The aim is to find the biaxial strain in the (111) plane at which the volume per atom of NiSnSe (P2_13) reaches 18.086 Å³, within 0.030 Å³. Calculations with PET-MAD-S 1.6 in UPET 0.3.1 are used to answer this. Only the settings -3, -2, -1 and 0 % were available for the runs.

At -3 %, the first calculation gives a value of 17.877 Å³.

At this point the result is too low. It is known that stretching a crystal usually gives it more volume. This points the search toward -2 %, where the value is 18.099 Å³.

The result lies within the tolerance, and the search is complete after two runs.